Here we have 12 crystals that contain selenium, and we look for one with a formation energy of -0.61 eV/atom, within 0.04 eV/atom. The formation energy is calculated for one candidate at a time with PET-OMAD-S in UPET 0.3.1.

The table below lists the mean atomic mass of each candidate, which we already know.

| candidate | structure | mean atomic mass (u) |
|---|---|---|
| Na2Cd3Se3S | R3m | 72.5 |
| LaGaSe3 | Imma | 89.1 |
| In3BiTe4Se2 | Imm2 | 122.2 |
| Sn2Se3S | Fmm2 | 84.4 |
| Rb6Te2Se | Immm | 94.1 |
| GaAg2BSe2S2 | C2 | 64.8 |
| Be3Cd3Se2S4 | P3m1 | 54.2 |
| Mg5Se2S3 | I-4m2 | 37.6 |
| Pb4Te2SeS | Cm | 149.4 |
| K7NaSe4 | P-43m | 51.0 |
| SnSeS | C2 | 76.6 |
| Ge5Te4Se | R3m | 95.3 |

We can use a trend seen in earlier results for crystals that contain selenium. Those with a higher mean atomic mass mostly have a higher formation energy, which tells us where to look.

We begin with K7NaSe4, and the result is -1.07 eV/atom. The value is below the target. We move to a higher mean atomic mass and pick Sn2Se3S, with 84.4 u, which gives -0.23 eV/atom. A linear estimate based on the last two results points to a mean atomic mass of about 69.3 u. We pick Na2Cd3Se3S, whose mean atomic mass of 72.5 u is nearest among the remaining crystals, and get -0.68 eV/atom. Following a straight line through the two latest results, we want a mean atomic mass near 74.4 u. SnSeS, with 76.6 u, is the closest one left. It gives -0.39 eV/atom. Here the search comes to an end without a hit. To see why, look at the range: based on what we have computed and the rule behind the search, the mean atomic mass should sit between 72.5 u and 76.6 u. Every candidate still left lies outside it. Of the crystals we did compute, Na2Cd3Se3S came closest, with -0.68 eV/atom.